The question is which of 9 crystals of space group P2_1/c that contain oxygen has a mean nearest-neighbour distance within 0.008 Å of 2.101 Å. Calculations with MACE-MPA-0+D3(BJ) in MACE are made for one candidate after another.

The mean atomic mass of each candidate is already known and listed below.

```
candidate,mean atomic mass (u)
Y2ZrZnO6,43.0
HfSnO4,60.2
CaMgO4,21.4
ZrTiO4,33.8
GeSnO4,42.6
Y2ZrHgO6,56.6
ZrO2,41.1
ZrGeO4,38.0
Y2ZrCdO6,47.7
```

For crystals of space group P2_1/c that contain oxygen, earlier results link mean atomic mass and mean nearest-neighbour distance. Those with a higher mean atomic mass mostly have a larger mean nearest-neighbour distance. This relation guides the choice.

The first candidate is Y2ZrCdO6. Its mean nearest-neighbour distance comes out as 2.155 Å.

Since the result lies above the target, a crystal with a lower mean atomic mass is taken next: Y2ZrZnO6, at 43.0 u, which gives 2.108 Å.

The result meets the target of 2.101 Å within the tolerance. This crystal is the one sought, and the search ends after two runs.